The biaxial strain in the (001) plane at which the volume per atom of AuPdSn8 (C222) reaches 24.465 Å³, within 0.030 Å³, was determined from PET-MAD-S 1.6 calculations performed with UPET 0.3.1. The available settings are restricted to -2.25, -1.5, -0.75 and 0 %.

The search was started at 0 %, where 24.889 Å³ was found.

The value obtained so far was too high. Since stretching a crystal usually gives it more volume, the search moved to -0.75 %, which gave 24.685 Å³.

From a straight line through the two most recent points, the target is expected at about -1.56 %. The run at -1.5 %, the nearest available setting, yielded 24.481 Å³.

This is within the tolerance, and the search was therefore ended.